Search for the biaxial strain in the (0001) plane at which TaWS4 (P-6m2) reaches a set in-plane stress

Using CP2K with rev-vdW-DF2, I determine at which biaxial strain in the (0001) plane the in-plane stress of TaWS4 (P-6m2) is −2.8 GPa, to within 0.6 GPa. My calculations are restricted to the settings -2, -1, +1 and +2 %, so I cannot evaluate any value in between.

I start at −2 %. The result is −6.0 GPa. So far the value is too low. It is known that more stretching needs more tensile stress. I therefore choose +1 % as the next setting and obtain 2.7 GPa.

Drawing a straight line through the last two runs puts the target at roughly −0.9 %. I take −1 %, the nearest available, and get −2.9 GPa. This is close enough to −2.8 GPa, so no further run is needed.